Which of 11 crystals of space group Imm2 has a minimum optical phonon frequency of 34.01 cm⁻¹, within 6.00 cm⁻¹? The minimum optical phonon frequency is calculated with r2SCAN in the unnamed plane-wave code, one candidate at a time. The bulk modulus of each candidate, known from earlier calculations, is listed below.

| candidate | bulk modulus (GPa) |
|---|---|
| Cu2GeTe3 | 55 |
| VWN2 | 379 |
| In3AsP2 | 65 |
| YSc2In2N5 | 190 |
| LuYAl2O6 | 209 |
| ZnHg2Te3 | 43 |
| CuSi2P3 | 106 |
| TaNbSb2 | 139 |
| GaIn2AsN2 | 112 |
| In2AuSb3 | 47 |
| ScGa2N3 | 175 |

Among crystals of space group Imm2, a higher bulk modulus has mostly gone with a higher minimum optical phonon frequency in earlier results, and the search uses this as a guide. We start with CuSi2P3, which gives 97.47 cm⁻¹. This lies above the target. With its lower bulk modulus of 43 GPa, ZnHg2Te3 is calculated next and gives 21.39 cm⁻¹. A linear estimate from the last two results places the target near a bulk modulus of 53 GPa. The closest remaining candidate is Cu2GeTe3, at 55 GPa, with 48.69 cm⁻¹. Being above the target, this calls for a lower bulk modulus. In2AuSb3, at 47 GPa, gives 31.64 cm⁻¹. This crystal meets the target of 34.01 cm⁻¹ within the tolerance, and the search stops.